### Finding a crystal with a target effective hole mass among crystals of three elements

We search 11 crystals of three elements for an effective hole mass of 0.79 mₑ, within 0.07 mₑ, and calculate the effective hole mass for one candidate at a time with PBE in Quantum ESPRESSO 7.5. The calculations use crystal structures that we relax beforehand with PBEsol. From earlier calculations, I already know the band gap of every candidate:

| candidate | band gap (eV) |
|---|---|
| BaZrS3 (Pnma) | 0.99 |
| Si3CO8 (C2) | 5.96 |
| ScAlN2 (Pm) | 0.77 |
| AlGaO3 (R-3c) | 3.10 |
| ScTaO4 (I-4m2) | 2.81 |
| HfSi5C6 (P3m1) | 1.07 |
| Sc2AlN3 (Cmc2_1) | 0.82 |
| Sc2BN3 (P3m1) | 2.14 |
| Ga4SeS3 (Pm) | 1.74 |
| Ge3Pb5O8 (Imm2) | 0.83 |
| ZrGeO4 (Cmmm) | 1.46 |

Earlier results show a trend for crystals of three elements. When their band gap is larger, their effective hole mass is mostly larger as well, so I let this guide the choice. For the first candidate, ScTaO4, we obtain 1.80 mₑ. With the result above the target, we turn to a smaller band gap. The candidate Sc2AlN3 has a band gap of 0.82 eV and gives 0.42 mₑ. We fit a straight line to the last two results and obtain a band gap of about 1.35 eV for the target. The closest remaining candidate, ZrGeO4 with 1.46 eV, gives 1.73 mₑ. From a linear estimate based on the last two results, we expect the target near a band gap of 1.00 eV. The nearest remaining candidate is BaZrS3, at 0.99 eV, which yields 0.36 mₑ. A linear estimate from the last two results points to a band gap of about 1.14 eV. HfSi5C6 comes closest among those left, with 1.07 eV, and gives 0.80 mₑ. That is close enough to 0.79 mₑ, and the search ends with this crystal.